The aim is to find the biaxial strain in the (001) plane at which Ta2VC3 (Immm) has a density of 12.03 g/cm³, to within 0.04 g/cm³. Calculations use MACE-MPA-0 in MACE. The available settings are -2.4, -1.2, 0, +1.2 and +2.4 %. No other settings can be run.

The first run, at -2.4 %, gives 12.11 g/cm³. So far the value is too high. We know that stretching a crystal usually lowers its density. The search therefore moves to -1.2 % and obtains 11.93 g/cm³. The search ends without a match. The target of 12.03 g/cm³ sits between the results for -2.4 % and -1.2 %. These settings are adjacent, and neither result is close enough. The best is -2.4 %, giving 12.11 g/cm³. Interpolating linearly gives an estimate of about -1.9 %.